Searching films that contain selenium for a target work function

Aim of this experiment: find, among 14 films that contain selenium, one with a work function of 5.2 eV (tolerance 0.1 eV). Method: PBEsol in VASP, one candidate after the other. The table below lists the mean nearest-neighbour distance of each candidate, known from earlier calculations.

```
candidate       crystal structure                    film  mean nearest-neighbour distance (Å)
SbSe3(100)                 P4/mmm                   8.7 Å                                2.660
Ru2SnSeS2(010)                 Pc                   6.0 Å                                2.315
TlCu2Se2(101)              I4/mmm                   3.7 Å                                2.464
HfSe(11-20)               WC type                   7.0 Å                                2.630
Ta4SeS(110)                  P4mm                   9.4 Å                                2.569
CoSe(10-10)             NiAs type                   6.2 Å                                2.353
PdSe2(100)                   Pa-3                  12.4 Å                                2.461
Cu3Se2(100)               P-42_1m                   6.2 Å                                2.322
Pd2TeSe3(100)                P2_1                  18.9 Å                                2.536
KNi2Se2(100)               I4/mmm                   7.8 Å                                2.496
NaNbSe2(11-20)           P6_3/mmc                   5.3 Å                                2.609
Ag3SeO2(101)                    –  8 Å, Se at the surface                                2.134
Pb3SeS2(11-20)              P-3m1                   6.3 Å                                2.877
OsSbSe(001)                P2_1/c                   8.9 Å                                2.456
```

Among films that contain selenium, a larger mean nearest-neighbour distance mostly goes with a smaller work function, as earlier results show. We use this to choose which candidate to calculate. We start with Pb3SeS2(11-20) and obtain a work function of 4.2 eV. The result is below the target. We therefore choose a candidate with a smaller mean nearest-neighbour distance, namely Pd2TeSe3(100) (2.536 Å), and obtain 4.7 eV. Linear estimate from the last two points: a mean nearest-neighbour distance of about 2.195 Å. The closest remaining candidate is Ag3SeO2(101), at 2.134 Å, and it yields 5.2 eV. That meets the target of 5.2 eV, so the search stops with this crystal.